For Ta2O5 (Cmmm), the share of O replaced by N was sought at which the lattice parameter a equals 3.878 Å to within 0.001 Å, using the unnamed plane-wave code with PBE. Calculations are available only at 0, 2, 3.33 and 5 %.

The search was started at 0 %, where a value of 3.866 Å was obtained. A value that was too low was obtained with the first run, which used an extreme setting. Settings on one side only are left to be tried. 2 % was run next and yielded 3.873 Å. From a straight line through the last two points, the target is expected at approximately 3.4 %, so the nearest available setting, 3.33 %, was used next, giving 3.878 Å. The required value of 3.878 Å is reproduced within the tolerance. No further settings were tried.